This study searches for the biaxial strain in the (0001) plane that brings the volume per atom of AlInSbP (R3m) to 27.401 Å³, to within 0.070 Å³, using SevenNet-0 calculations in SevenNet. Runs can be performed at 0, +1.5, +3 and +4.5 %, and at no settings in between.

The first run, at +3 %, gives 28.380 Å³.

At this point the result is too high. It is known that stretching a crystal usually gives it more volume. This points the search toward 0 %, where the value is 27.442 Å³.

That value is close enough to the target of 27.401 Å³, and no further runs are needed.